We screen 8 crystals that contain cadmium for a band gap of 1.34 eV, within 0.08 eV, calculating one candidate after another with HSE06 in the unnamed code. The underlying structures come from a prior relaxation with PBE.

Known values of the mean atomic mass for the candidates:

```json
[
  {"candidate": "ZnCdAs4", "structure": "F222", "mean atomic mass (u)": 79.6},
  {"candidate": "Zn6CdO7", "structure": "C2/m", "mean atomic mass (u)": 44.0},
  {"candidate": "Zn2In2CdO6", "structure": "R3m", "mean atomic mass (u)": 51.7},
  {"candidate": "CdSn4Te4Se", "structure": "I4mm", "mean atomic mass (u)": 117.7},
  {"candidate": "YCd4SbS3O", "structure": "Pmmm", "mean atomic mass (u)": 77.2},
  {"candidate": "Zn4CdGeO6", "structure": "Cm", "mean atomic mass (u)": 45.2},
  {"candidate": "Zn3CdTe2Se2", "structure": "Fmm2", "mean atomic mass (u)": 90.2},
  {"candidate": "CdCuF4", "structure": "I4/mcm", "mean atomic mass (u)": 42.0}
]
```

In crystals that contain cadmium, earlier results link a higher mean atomic mass mostly to a smaller band gap. This trend guides which candidate comes next.

The search begins with CdCuF4, at 5.00 eV.

The value is above the target. A candidate with a higher mean atomic mass, CdSn4Te4Se at 117.7 u, gives 0.00 eV.

A linear estimate from the last two results gives a mean atomic mass of about 97.4 u. The closest remaining candidate, Zn3CdTe2Se2 at 90.2 u, yields 1.61 eV.

Of the values computed in three runs, the one for Zn3CdTe2Se2 (1.61 eV) came closest. By those results and the search rule, the wanted crystal should have a mean atomic mass between 90.2 u and 117.7 u. No untried candidate falls there, so the search ends without a result.